Among 12 crystals of two elements, I looked for one with a Young's modulus of 389 GPa, within 10 GPa, calculating the Young's modulus with PBEsol in VASP for one candidate at a time. The following table gives the volume per atom of the candidates, taken from earlier calculations.

```
candidate	structure	volume per atom (Å³)
AuRh3	Cu3Au type	14.34
VO	Pm-3m	9.72
BeSe	wurtzite	16.94
TaAl2	P6/mmm	15.96
LiMg	WC type	20.95
Si3Pb	P-4m2	24.14
TiAl3	Cmmm	15.91
Cr3Ga	Pm-3n	11.65
ScN	rock salt	11.18
TeO3	R-3c	11.69
ZrAl2	P6/mmm	17.71
LiSc	CsCl type	20.54
```

To choose the next candidate, I relied on earlier results for crystals of two elements: those with a larger volume per atom mostly show a lower Young's modulus. The first calculation, for TiAl3, gave 150 GPa. That is too low, so I took a crystal with a smaller volume per atom next: ScN, with a volume per atom of 11.18 Å³. It gave 395 GPa. This is the crystal sought. The search took two runs in total.